Which of 9 crystals that contain caesium has a mean nearest-neighbour distance of 2.91 Å, to within 0.02 Å? We calculate the mean nearest-neighbour distance for one candidate at a time, using PBEsol in VASP 6.6.1.

The mean atomic mass is already known for all the candidates. It is listed below.

\begin{tabular}{lrr}
\hline
candidate & structure & mean atomic mass (u) \\
\hline
Cs2NbSbO6 & P4/mmm & 57.65 \\
Cs2AuBr4 & I4/mmm & 111.77 \\
Cs4Sb3Br3 & Cm & 113.66 \\
Cs2LiBiBr6 & Fm-3m & 96.12 \\
Cs4HfTiCl12 & R-3m & 65.74 \\
CsLiMoS4 & F-43m & 52.01 \\
Cs2NaLaBr5Cl & I4mm & 86.27 \\
Cs2YInBr6 & Fm-3m & 94.90 \\
Cs2TeBr5Cl & I4mm & 92.04 \\
\hline
\end{tabular}

Among crystals that contain caesium, a higher mean atomic mass has mostly gone with a larger mean nearest-neighbour distance in earlier results, and this helps us decide what to try next. We begin with Cs2NbSbO6, which gives a mean nearest-neighbour distance of 2.22 Å. That is too low, so we pick a crystal with a higher mean atomic mass: Cs2AuBr4, whose mean atomic mass is 111.77 u. It gives 2.93 Å. This is within the tolerance, so this crystal is the one we were looking for.